### Share of La replaced by Y as a means of setting the density of La3NbO7 (Cmcm)

The aim is to identify the share of La replaced by Y for which La3NbO7 (Cmcm) exhibits a density of 6.17 g/cm³ within 0.04 g/cm³. The calculations employ PBEsol as implemented in VASP. The available runs are restricted to settings of 0, 33.3, 66.7, 83.3 and 100 %.

At 0 %, the first result is 6.43 g/cm³. A result that is too high at the outermost setting leaves only one direction open. The subsequent run therefore used 33.3 %, for which the value was 6.18 g/cm³. The result agrees with the target of 6.17 g/cm³ within the tolerance, which concludes the search.